# Search among crystals that contain strontium for a set density of states near the Fermi level

This memo tracks a search over 12 crystals that contain strontium. Target density of states near the Fermi level: 0.294 states/eV per atom, within 0.020 states/eV per atom. Runs use LDA in GPAW 26.7.0, one crystal at a time. From earlier calculations, the volume per atom of every candidate is known. It is listed below.

<table>
<tr><th>candidate</th><th>structure</th><th>volume per atom (Å³)</th></tr>
<tr><td>SrSi2</td><td>I4_1/amd</td><td>21.566</td></tr>
<tr><td>Sr2NbWO6</td><td>P4/m</td><td>12.278</td></tr>
<tr><td>SrTaSeO2</td><td>P4/mmm</td><td>16.516</td></tr>
<tr><td>SrCd</td><td>CsCl type</td><td>29.782</td></tr>
<tr><td>SrNiSnH</td><td>P4/nmm</td><td>18.059</td></tr>
<tr><td>SrGa2Cd2</td><td>I4/mmm</td><td>21.715</td></tr>
<tr><td>SrNbSO2</td><td>P4/mmm</td><td>15.472</td></tr>
<tr><td>Sr2Hg</td><td>I4/mmm</td><td>35.259</td></tr>
<tr><td>Sr2TiMnS6</td><td>Fm-3m</td><td>19.334</td></tr>
<tr><td>SrAl2</td><td>P6/mmm</td><td>24.880</td></tr>
<tr><td>SrAg2Ge2</td><td>I4/mmm</td><td>20.137</td></tr>
<tr><td>SrMg</td><td>CsCl type</td><td>33.575</td></tr>
</table>

For crystals that contain strontium, earlier results show a trend: those with a larger volume per atom mostly have a higher density of states near the Fermi level. The search uses this. We start with SrCd. Result: 0.643 states/eV per atom. Too high. Next is a crystal with a smaller volume per atom: SrNiSnH, at 18.059 Å³. It gives 0.348 states/eV per atom. The last two results, on a straight line, point to a volume per atom of about 15.913 Å³. SrNbSO2 (15.472 Å³) is nearest and gives 0.253 states/eV per atom. A linear estimate puts the target at about 16.588 Å³ in volume per atom. The nearest candidate left is SrTaSeO2, with 16.516 Å³. Result: 0.305 states/eV per atom. That matches the target of 0.294 states/eV per atom. This is the crystal sought.